For TiCd2SnO6 (R3), we search for the biaxial strain in the (0001) plane that yields a band gap of 2.605 eV, allowing a deviation of 0.010 eV. Each trial is a calculation with r2SCAN in VASP. For this question we are restricted to runs at -1, 0, +1 and +2 %.

We begin at 0 %, where the calculation yields 2.779 eV.

Because the value exceeds the target and one point alone does not reveal the trend, we add a run at +2 %, which yields 2.602 eV. The result is close enough to the target value of 2.605 eV to fall within the tolerance, and the search is complete after two runs.